Among 11 gallium-doped crystals that contain nitrogen, we looked for a maximum gap near the Fermi level of 1.59 eV, within 0.09 eV. The maximum gap near the Fermi level was computed with PBEsol in Quantum ESPRESSO 7.5 for one candidate at a time.

We list below the change in volume per atom of each candidate. The values come from earlier calculations.

\begin{tabular}{lrrr}
\hline
candidate & crystal structure & defect & change in volume (\%) \\
\hline
SiGe5N8 & R-3m & Ga-doped, cell of 28 atoms & 0.689 \\
ScAlN2 & P-3m1 & Ga-doped, cell of 48 atoms & 0.480 \\
ScAlInN3 & P3m1 & Ga-doped, cell of 24 atoms & 0.815 \\
ScN & P6\_3/mmc & Ga-doped, cell of 32 atoms & -0.983 \\
SiN2 & Pa-3 & Ga-doped, cell of 24 atoms & 2.849 \\
CaGeN2 & I-42d & Ga-doped, cell of 32 atoms & -0.139 \\
Sc2AlInN4 & Pmm2 & Ga-doped, cell of 32 atoms & 0.552 \\
Sc3InN4 & C2/m & Ga-doped, cell of 32 atoms & -1.567 \\
ZnSiN2 & R-3m & Ga-doped, cell of 28 atoms & 1.431 \\
InAlN2 & P3m1 & Ga-doped, cell of 36 atoms & -1.855 \\
Y3Sc3InN7 & R3m & Ga-doped, cell of 42 atoms & -0.466 \\
\hline
\end{tabular}

We guided the choice by a trend seen in earlier results for gallium-doped crystals that contain nitrogen. Those with a larger change in volume per atom mostly show a larger maximum gap near the Fermi level. The first candidate is Ga-doped Sc3InN4. Its maximum gap near the Fermi level is 0.58 eV. The result falls short of the target. Ga-doped Y3Sc3InN7, with its larger change in volume per atom of -0.466 %, gives 0.44 eV. With Ga-doped Y3Sc3InN7, the value moved away from the target. The change in volume per atom is therefore not all that matters, and we continued the search. To raise the result, we chose Ga-doped ScAlInN3, whose change in volume per atom is larger (0.815 %). This gives 1.59 eV. This is the crystal that was sought.